Screening crystals that contain lithium for a target Young's modulus

Candidates from 11 crystals that contain lithium are calculated one by one with PET-OMAD-S in UPET until one has a Young's modulus of 43.9 GPa within 5.0 GPa. From earlier calculations, the candidates have the following volumes per atom.

\begin{tabular}{lr}
\hline
candidate & volume per atom (Å³) \\
\hline
LiZnH2 (P4/mmm) & 8.960 \\
LiCd (Fd-3m) & 17.969 \\
Li4Al3GaC4 (P-43m) & 9.852 \\
Li2AlGaSe4 (I-4) & 22.942 \\
NaLiH4N2 (Fdd2) & 9.136 \\
Na7LiSe4 (P-43m) & 25.019 \\
Li2AgAuSn2 (P-6m2) & 18.982 \\
LiAlCu2 (Heusler) & 12.291 \\
NaLi2Ga2 (I4/mmm) & 20.571 \\
LiAsF6 (R-3) & 12.265 \\
Li7SbO6 (R3) & 9.253 \\
\hline
\end{tabular}

Since earlier results for crystals that contain lithium show that a larger volume per atom mostly goes with a lower Young's modulus, the choice follows this trend. The search begins with LiAlCu2, with a Young's modulus of 103.8 GPa. The value exceeds the target, so LiCd, with a larger volume per atom of 17.969 Å³, comes next and gives 45.8 GPa. This crystal matches the target of 43.9 GPa within tolerance and is the one sought, found after two runs.